Calculations with PET-OMat-S in UPET 0.3.1 are used to find a strain along [010] under uniaxial stress for Zn2As3I (C2/c). At that setting, the uniaxial stress should equal −0.4 GPa within 0.1 GPa. Only the settings -1.5, -0.75, +0.75 and +1.5 % can be computed. Values between them are not available.

At +0.75 %, the starting point, the value is 0.3 GPa.

The current value is too high. We recall that more stretching needs more tensile stress. This points to −0.75 % as the next setting, and the calculation gives −0.5 GPa.

This lies within the tolerance of the target, so the search ends.